### Exercise: searching crystals that contain oxygen for a wanted density

The task is to find, among 11 crystals that contain oxygen, a crystal whose density is 6.31 g/cm³. A deviation of 0.10 g/cm³ is allowed. The calculations use r2SCAN in VASP, one crystal after another.

For every candidate we already know the mean atomic mass. The table gives it.

```
candidate   structure  mean atomic mass (u)
ScInSiGeO7         P1                    34
LaTaO4         Cmc2_1                    64
LaYIn2O6       P4/mmm                    55
Hf2GeSnO8        Pmmm                    56
CaZn3O4           R3m                    38
SiPbO3           Amm2                    57
Ba2SrWO6          R-3                    64
LaAl2BiO6       P-3m1                    50
ScTaO4            P-1                    48
Pt2PbO3          Cmmm                   108
ZrHfNb2O8          Cm                    49
```

What do earlier results tell us? For crystals that contain oxygen, the density is mostly higher when the mean atomic mass is higher. We pick candidates with this in mind.

First we calculate LaYIn2O6. This gives 6.60 g/cm³. We are too high. A crystal with a lower mean atomic mass should help. LaAl2BiO6 has 50 u and gives 6.27 g/cm³. So this is the crystal we wanted. The search took two runs.